At which pressure does the lattice parameter a of SrSc2SnO6 (R32) come to 5.5622 Å, within 0.0050 Å? I tried to answer this with PBE calculations in GPAW. I could only run the calculations at 0, 4, 8 and 12 GPa, so the answer has to come from those settings.

My first run, at 0 GPa, gives 5.6678 Å. So far the value was too high. It is well established that pressure usually shortens the lattice parameters, so the next setting to try was 4 GPa, and it gave 5.6263 Å. The linear estimate from the last two runs is about 10.2 GPa. The nearest setting I can use is 12 GPa, which gives 5.5598 Å. Since this is within the tolerance, there was no need for another run.